This search looks for the strain along [100] under uniaxial stress that gives Zr2HfCo6Si6 (C2/m) a density of 7.274 g/cm³, within 0.005 g/cm³. All runs use PET-OMat-S in UPET 0.3.1. The available settings are -1.5, -0.75, 0, +0.75 and +1.5 %. No others can be run.

Starting point: −1.5 %. Result: 7.297 g/cm³. The value so far is too high. It is known that stretching a crystal usually lowers its density. So the next setting is 0 %. It gives 7.246 g/cm³.

Drawing a straight line through the two latest runs points to about −0.82 %. So the next run is at −0.75 %, which gives 7.272 g/cm³. This is close enough. The search is complete after three runs.